### Finding the pressure that gives SrS (rock salt) a chosen volume per atom

We want to know at which pressure the volume per atom of SrS (rock salt) reaches 25.827 Å³, within 0.090 Å³. We answer this with r2SCAN calculations in GPAW 26.7.0. Runs are available at 0, 1, 2, 3 and 4 GPa and at no other settings.

Starting at 0 GPa, we get a result of 27.606 Å³.

The value obtained so far is too high. Since pressure lowers the volume per atom, the next run uses 2 GPa, which gives 26.661 Å³.

From the last two results, a linear estimate places the target at roughly 3.8 GPa. The run at 4 GPa, the nearest available setting, yields 25.859 Å³.

The target is reached at 4 GPa, where the result is 25.859 Å³. In total the search needed three runs.